Selecting the biaxial strain in its plane for a given band gap in BiSbTe2Se (single layer)

At which biaxial strain in its plane does the band gap of BiSbTe2Se (single layer) come to 0.82 eV, within a tolerance of 0.01 eV? Calculations with PBE, carried out in the unnamed plane-wave code, are used to answer this. Runs were possible at -1, 0, +1 and +2 % only, and the discussion below is confined to these settings.

As a starting point, the calculation at 0 % gives 0.71 eV. This value is below the target, and a single run does not reveal in which direction the setting should change. A second calculation is therefore made at +1 %, giving 0.62 eV. Drawing a straight line through the two most recent results, the target would be met at approximately −1.2 %. The calculation is therefore made at −1 %, the nearest available setting, and gives 0.81 eV. As this value is within the tolerance of the target, the search is concluded, having required three runs in total.